The task is set for ZrHfSi2Ge2 (C2). At which strain along [001] under uniaxial stress does its mean nearest-neighbour distance come to 2.6425 Å, within 0.0010 Å? Calculations with PBEsol in VASP are used to answer this. Runs are possible only at -2.25, -1.5, -0.75 and 0 %.

The starting point is 0 %. There, 2.6703 Å is found.

The present value is too high. The side to search is set by a known relation: stretching a crystal usually moves its atoms apart. Accordingly -1.5 % is used. It yields 2.6521 Å.

A straight line through the last two runs reaches the target at about -2.29 %. The nearest available setting is -2.25 %. It gives 2.6429 Å.

This lies within the tolerance of the target. The search is finished after three runs.